Wanted is the pressure at which the shortest interatomic distance of BN (zinc blende) comes to 1.525 Å, give or take 0.002 Å. The answer comes from calculations with LDA in the unnamed code. Runs are possible only at -2, -1, 0, 0.9, 2.1, 4.5, 9, 15, 22.5 and 30 GPa.

A first calculation at 0 GPa yields 1.550 Å. So far the value is too high. It is known that pressure usually brings the atoms closer together. This points to 15 GPa as the next setting. The result is 1.532 Å.

By a straight line through the last two results, the target lies at about 20.83 GPa. The nearest setting available is 22.5 GPa. There the result is 1.524 Å. This matches the target of 1.525 Å within the tolerance. The search stops here.